Which of the 10 crystals that contain phosphorus has a band gap of 3.9 eV, give or take 0.1 eV? I checked one candidate at a time with HSE06@PBE calculations in GPAW. Before these calculations, I relaxed the structures with PBEsol.

The mean atomic mass was already known for every candidate, as listed below.

<table>
<tr><th>candidate</th><th>mean atomic mass (u)</th></tr>
<tr><td>Na2PS3 (C2/m)</td><td>29</td></tr>
<tr><td>AlIn5B2P8 (Pm)</td><td>54</td></tr>
<tr><td>Nb2AsPO8 (Pc)</td><td>35</td></tr>
<tr><td>AlGa3P4 (Pmm2)</td><td>45</td></tr>
<tr><td>Ga2InAs2P (Imm2)</td><td>73</td></tr>
<tr><td>RuP4 (P2_1/c)</td><td>45</td></tr>
<tr><td>AlGa5P6 (Pm)</td><td>47</td></tr>
<tr><td>Al4GaAs4P (I-4)</td><td>51</td></tr>
<tr><td>IrP2 (P2_1/c)</td><td>85</td></tr>
<tr><td>Al2GaP2N (Imm2)</td><td>33</td></tr>
</table>

Earlier results for crystals that contain phosphorus show that those with a higher mean atomic mass mostly have a smaller band gap, so I used that to guide the choice.

Starting with AlIn5B2P8, I got a band gap of 0.9 eV. With the result too low, Na2PS3 came next because of its lower mean atomic mass (29 u). It gave 3.9 eV. Since this is within the tolerance, this crystal is the answer, found after two runs.